CoPtO2 (R-3m): setting density of states near the Fermi level by thickness of a film with (11-20) faces

This search looks for the thickness of a film with (11-20) faces at which the density of states near the Fermi level of CoPtO2 (R-3m) comes to 0.650 states/eV per atom, to within 0.020 states/eV per atom. PBEsol calculations, run in VASP. The grid of settings is fixed at 4.2, 5.6, 7 and 8.4 Å, so every run has to use one of these.

At 8.4 Å the result is 0.553 states/eV per atom.

Run one sat at the edge of the available settings and came out too low. With one side left to search, 5.6 Å is next. Result: 0.642 states/eV per atom. This result is close enough to 0.650 states/eV per atom, and the search ends.